The aim is the biaxial strain in the (001) plane at which Si11Sn (C222) has a density of 3.656 g/cm³, within 0.008 g/cm³. Runs with PBEsol in GPAW 26.7.0 are used to find it. The available settings are limited to -1.6, -0.8, 0, +0.8 and +1.6 %.

Starting at 0 % gives a value of 3.682 g/cm³. It is known that stretching a crystal usually lowers its density. The value so far being too high, +0.8 % was chosen next and gave 3.640 g/cm³. Between the adjacent settings 0 % and +0.8 %, the result passes the target of 3.656 g/cm³. Both values miss the tolerance. The best available is +0.8 %, giving 3.640 g/cm³. Interpolating linearly, the target would be reached at about +0.50 %.